Question: which of 13 crystals of space group Imma has a volume per atom of 31.91 Å³, within 0.60 Å³? The volume per atom is calculated for one candidate at a time with SevenNet-l3i5+D3(BJ) in SevenNet. Already available for all candidates is the mean atomic mass, shown below.

```json
[
  {"candidate": "BiSbBr2O2", "mean atomic mass (u)": 87.09},
  {"candidate": "Y2NbBiO7", "mean atomic mass (u)": 53.79},
  {"candidate": "BaHfGe2O7", "mean atomic mass (u)": 52.10},
  {"candidate": "ScInN2", "mean atomic mass (u)": 46.95},
  {"candidate": "NbBiTe4", "mean atomic mass (u)": 135.38},
  {"candidate": "Bi2BrClO2", "mean atomic mass (u)": 94.22},
  {"candidate": "Y2BiSbO7", "mean atomic mass (u)": 56.41},
  {"candidate": "GeSnBi2O7", "mean atomic mass (u)": 65.57},
  {"candidate": "AlInO3", "mean atomic mass (u)": 37.96},
  {"candidate": "LaYI2O2", "mean atomic mass (u)": 85.60},
  {"candidate": "BaZrSn2O7", "mean atomic mass (u)": 52.54},
  {"candidate": "BaSrCl2F2", "mean atomic mass (u)": 55.64},
  {"candidate": "BaZrSi2O7", "mean atomic mass (u)": 36.07}
]
```

Earlier results for crystals of space group Imma show that those with a higher mean atomic mass mostly have a larger volume per atom. This guides the choice of candidates.

1. The first candidate is Y2BiSbO7, and its volume per atom comes out as 13.95 Å³.
2. Too low. Moving to a higher mean atomic mass, the next candidate is Bi2BrClO2 (94.22 u), which gives 19.66 Å³.
3. Since the result falls short, NbBiTe4 is chosen for its higher mean atomic mass of 135.38 u. Result: 31.52 Å³.

Since this crystal fits, the search stops after three runs.